Search for the share of Cd replaced by Zn that gives CdHgTeS (R3m) a target lattice parameter a

Sought: the share of Cd replaced by Zn at which the lattice parameter a of CdHgTeS (R3m) reaches 4.4229 Å, within 0.0080 Å. This is answered by calculations with PET-OMat-S in UPET. The available settings are limited to 0, 33.3, 66.7 and 100 %.

The search begins at 66.7 %, which gives 4.3700 Å.

This is too low. With one run, the direction is not yet known, so a second run is made at 33.3 %, giving 4.4230 Å.

This is within the tolerance of the target, and the search ends.